Which of the crystals of four elements has the wanted Debye temperature

Among 11 crystals of four elements, we look for one with a Debye temperature of 750.7 K, within 20.0 K. The Debye temperature is calculated for one candidate at a time with PET-OMAD-S in UPET 0.3.1.

Previous calculations have established the mean nearest-neighbour distance of every candidate. These values are collected in the following table.

```
candidate           mean nearest-neighbour distance (Å)
CdHg5Te3S3 (P3m1)                                  2.63
TiMo3CN3 (P3m1)                                    2.14
Y2Sc2InN5 (C2/m)                                   2.27
AlIn3Sb2As2 (C2)                                   2.59
Al3In3As5P (Cm)                                    2.48
ZrTaNbSi6 (P2)                                     2.58
Ca2Mg4Bi3Sb (P3m1)                                 2.97
KLiCdTe2 (I-4m2)                                   3.02
Ca6Sb3Br2Cl (P31m)                                 2.92
Ga2In2Sb3P (Cmm2)                                  2.56
Al3Ga3Sb5P (Cm)                                    2.55
```

For crystals of four elements, earlier results suggest a useful rule: where the mean nearest-neighbour distance is larger, the Debye temperature is mostly lower. This helps decide which candidate to try.

First in line is Ga2In2Sb3P, with a result of 220.6 K.

The result is below the target. Turning to a crystal with a smaller mean nearest-neighbour distance, we pick TiMo3CN3 (2.14 Å) and get 754.2 K.

This result is within the tolerance, and so this crystal is the answer to the search.